Out of 12 crystals of space group P6_3/mmc, I looked for one with a volume per atom of 22.4 Å³, within 0.5 Å³. Each candidate was calculated in turn using SevenNet-l3i5 in SevenNet 0.13.0.

For each candidate, the known mean atomic mass is shown in the table below.

```
candidate,mean atomic mass (u)
V2GeC,46.6
LaInPd2,116.6
CoNi3,58.8
Cu,63.5
Ru3Mo,99.8
Hf2SN2,83.4
Zn4GaInO7,42.9
HgBiO2,110.4
Fe3Re,88.4
CaAgAs,74.3
ReB2,69.3
AlAgO2,41.7
```

Earlier results for crystals of space group P6_3/mmc show that those with a higher mean atomic mass mostly have a larger volume per atom, and this was used to guide the choice of candidates.

The calculation for CoNi3, the first candidate, gives 10.9 Å³. The value is below the target, so the next candidate has a higher mean atomic mass. This is LaInPd2 (116.6 u), which gives 22.4 Å³. The result is within the tolerance of the target, which means this is the crystal being looked for. The search took two runs.